Selection by volume per atom among crystals of space group R3m that contain carbon

This entry records a search among 15 crystals of space group R3m that contain carbon for one with a volume per atom of 15.84 Å³, to within 0.40 Å³. Candidates are calculated one after another using rev-vdW-DF2 in VASP.

The candidates and their known values of the mean atomic mass are listed below.

```
candidate    mean atomic mass (u)
In4SnC2                        86
Nb2GaC                         67
Zr2Si3GeC4                     39
Si3GeC6                        23
Si4GeSnC4                      35
GeSn3C6                        50
TaSi4Ge3C2                     54
Ge3C2                          48
NbSi4Ge4C                      51
ZrSiSnC                        63
Si3PbC6                        36
Si3SnC6                        28
Ti2Si3Sn2C3                    45
Si3Ge2Sn2C3                    50
SnB4C2                         27
```

Earlier results for crystals of space group R3m that contain carbon show that those with a higher mean atomic mass mostly have a larger volume per atom. This trend guides the choice of candidates here. Starting with SnB4C2, the result was 9.42 Å³. The result falls short of the target. The next candidate is therefore TaSi4Ge3C2, whose mean atomic mass is higher at 54 u. Its result was 16.12 Å³. This identifies the crystal in question, and no further candidates were examined.